# Screening crystals of space group I-42m that contain sulfur by density

The goal is a crystal with a density of 4.94 g/cm³, within 0.10 g/cm³. The candidates are 11 crystals of space group I-42m that contain sulfur. We compute them one after another with PBEsol in Quantum ESPRESSO. Each candidate is listed with its known mean atomic mass.

\begin{tabular}{lr}
\hline
candidate & mean atomic mass (u) \\
\hline
ZnAu2SiS4 & 77.0 \\
InCd2CuS4 & 66.4 \\
CdCu2SnS4 & 60.8 \\
Na2SrSnS4 & 47.6 \\
K3AsS4 & 40.1 \\
Na2SrGeS4 & 41.8 \\
Li2ZnSnS4 & 40.8 \\
TaCu3S4 & 62.5 \\
TiCu2HgS4 & 63.0 \\
Na2SrPbS4 & 58.6 \\
Na2SrSiS4 & 36.2 \\
\hline
\end{tabular}

Previous results on crystals of space group I-42m that contain sulfur indicate that the density is mostly higher where the mean atomic mass is higher. The search relies on this trend. The search begins with TaCu3S4. Its density is 5.74 g/cm³. Since the value is above the target, we try Na2SrPbS4, with a lower mean atomic mass of 58.6 u. This gives 3.82 g/cm³. The last two results define a straight line. It meets the target at a mean atomic mass of roughly 60.9 u. We take CdCu2SnS4 (60.8 u), the nearest candidate left, and obtain 4.88 g/cm³. This lies within the tolerance, so this crystal is the one looked for.